## Finding the isotropic strain at which PbSe (rock salt) reaches a target volume per atom

Which isotropic strain gives PbSe (rock salt) a volume per atom of 34.07 Å³? We accept results within 0.40 Å³. The calculations use the unnamed code with r2SCAN. The choice is limited to -4.54, -1.99, -1.37, 0, +0.29, +0.69, +0.73, +0.93, +2 and +4.95 %. A run at a setting in between is not possible.

Our first calculation is at 0 %. It yields 29.48 Å³. With the value too low, and knowing that a stretched lattice has more volume per atom, we choose +0.73 %. This run gives 30.13 Å³.

A linear estimate puts the target at about +5.155 %. We choose the nearest setting, +4.95 %. The run gives 34.07 Å³. This is close enough to 34.07 Å³. The search ends after three runs.

The next table gives every run from this text, from first to last.

| strain (%) | volume per atom (Å³) |
|---|---|
| 0 | 29.48 |
| 0.73 | 30.13 |
| 4.95 | 34.07 |